For Zn3TeSeS (Imm2), the question was at which strain along [010] under uniaxial stress its uniaxial stress would equal -2.6 GPa, within 0.2 GPa. It was answered with PBEsol calculations run in VASP. The calculations could be set up only at the following settings: -3, -1.5, +1.5 and +3 %.

The search began at +1.5 %, which gave 1.1 GPa.

The last value was too high. The next setting, -3 %, was taken from the side indicated by the fact that more stretching needs more tensile stress, and the run gave -2.5 GPa. The result matched the target of -2.6 GPa within the tolerance, and no further runs were made.